The task is to find a crystal with a maximum zone-centre phonon frequency without LO shift of 712.9 cm⁻¹, within 20.0 cm⁻¹, among 13 crystals of three elements. Each candidate is calculated separately with PET-MAD-S 1.6 in UPET.

Earlier calculations give the mean nearest-neighbour distance of every candidate. These values are collected in the following table.

| candidate | mean nearest-neighbour distance (Å) |
|---|---|
| ZnBeS2 (P3m1) | 2.16 |
| YPdGe (half-Heusler) | 2.77 |
| W4BO (I-4m2) | 2.17 |
| HfTiGe2 (Amm2) | 2.64 |
| BaPbO3 (cubic perovskite) | 2.33 |
| SnPbO3 (cubic perovskite) | 2.21 |
| CdSnS2 (R3m) | 2.59 |
| ZnCd3Se4 (Cm) | 2.56 |
| TiGeC2 (P6_3mc) | 1.98 |
| TaNbRu6 (P4/mmm) | 2.74 |
| TiAgRu2 (P4/mmm) | 2.65 |
| MgHgS2 (P3m1) | 2.49 |
| TiMoSi2 (Pmc2_1) | 2.45 |

Among crystals of three elements, a larger mean nearest-neighbour distance has in earlier results mostly gone together with a lower maximum zone-centre phonon frequency without LO shift. The search draws on this tendency.

1. For CdSnS2, the first candidate, the calculation yields 276.7 cm⁻¹.
2. The result falls short of the target. We therefore turn to ZnBeS2, whose mean nearest-neighbour distance of 2.16 Å is smaller. Its value is 580.2 cm⁻¹.
3. The value lies below the target. A smaller mean nearest-neighbour distance is called for, and TiGeC2, at 1.98 Å, gives 723.0 cm⁻¹.

With this result the target is met within the tolerance. This crystal is the answer, and the search took three runs.